This search looks for a crystal with a minimum direct gap of 5.557 eV, within 0.200 eV, among 12 crystals of space group C2/m. Each candidate in turn gets an HSE06@PBE calculation in GPAW. The crystal structures come from a prior relaxation with r2SCAN. The following table gives the mean atomic mass of the candidates, known before the search.

| candidate | mean atomic mass (u) |
|---|---|
| In6Br5Cl | 93.66 |
| KHgSe | 106.22 |
| Al2Ga2GeO8 | 30.31 |
| HfSi3O8 | 32.56 |
| Zn3SiGe2N6 | 37.79 |
| Cd3SiGe2N6 | 49.55 |
| Al2Ga2SnO8 | 33.85 |
| Al2Ga2SiO8 | 26.88 |
| ZrHfSn2S8 | 63.63 |
| Nb8Ag2O21 | 41.77 |
| GaInO3 | 46.51 |
| SiGe2 | 57.78 |

The search draws on earlier results for crystals of space group C2/m, which show that a higher mean atomic mass mostly comes with a smaller minimum direct gap. We start with SiGe2, which gives 1.658 eV. Too low, so we turn to Al2Ga2SiO8, whose mean atomic mass of 26.88 u is lower. It gives 5.582 eV. This crystal is the one the search looks for, so the search ends here.